**Matching a chosen formation energy among crystals that contain selenium: a worked exercise**

There are 9 candidates, all of them crystals that contain selenium. We want one with a formation energy of -0.198 eV/atom, accurate to 0.020 eV/atom. The calculations use PBE+D3(BJ), run in Quantum ESPRESSO. Earlier calculations provide one number per candidate, the volume per atom. The table shows them.

```
candidate   structure  volume per atom (Å³)
InSbSe3           R3m                  25.7
CuBiSe2          Pmmn                  23.0
Ga4Au4Se7S       P3m1                  25.5
BiSe        rock salt                  28.0
Sn3Se4S2           R3                  24.5
Ga4SeS3          P3m1                  22.2
InBi2SbSe6        R3m                  26.8
Al2SeS            R3m                  22.9
Sn4Te3SeS4       P3m1                  25.9
```

Earlier results for crystals that contain selenium show a trend. Those with a larger volume per atom mostly have a higher formation energy. We use this to guide the choice.

We start with Sn3Se4S2. The calculation gives -0.415 eV/atom. Too low. Next comes Sn4Te3SeS4, with a larger volume per atom of 25.9 Å³. It yields -0.291 eV/atom. From the last two points, a straight line predicts a volume per atom of roughly 26.9 Å³. The nearest remaining crystal is InBi2SbSe6, with 26.8 Å³. It yields -0.388 eV/atom. This is unexpected. The result for InBi2SbSe6 is further from the target, although its volume per atom pointed the other way. Other factors besides the volume per atom must matter. We carry on. We are below the target. We therefore move to a larger volume per atom. The candidate BiSe has 28.0 Å³ and gives -0.192 eV/atom. The tolerance is met. We have found the crystal after four runs.